Among 11 crystals that contain silicon, a crystal with a bulk modulus of 297.4 GPa, within 10.0 GPa, was sought. Candidates were calculated one after another with rigid-ion Morse in LAMMPS 22 Jul 2025.

For each candidate, the volume per atom from earlier calculations is collected in the table below.

```
candidate            volume per atom (Å³)
SnSiO4 (Cmmm)                       10.08
Si2SnO6 (C2)                        14.82
Si3GeO8 (P2/m)                       8.61
ZrSiGe2O8 (Cmm2)                     9.95
ZrSi2GeO8 (C2)                      16.11
Sr2SiGeO6 (Pmma)                    10.84
TiZn2Ni2SiO8 (Imm2)                 10.02
SiO2 (R32)                          16.18
TiSiO4 (Cmmm)                        9.37
ZnSiO3 (R3c)                         8.85
SiGeSn2O8 (I-4m2)                   11.22
```

In selecting candidates, I relied on the trend found earlier for crystals that contain silicon: those with a larger volume per atom mostly showed a lower bulk modulus. For the first candidate, ZrSi2GeO8, the calculation gave a bulk modulus of 3.3 GPa. The result was too low. A candidate with a smaller volume per atom was therefore chosen, Si3GeO8 at 8.61 Å³, and it gave 298.6 GPa. With this result the crystal being looked for had been found, after two runs.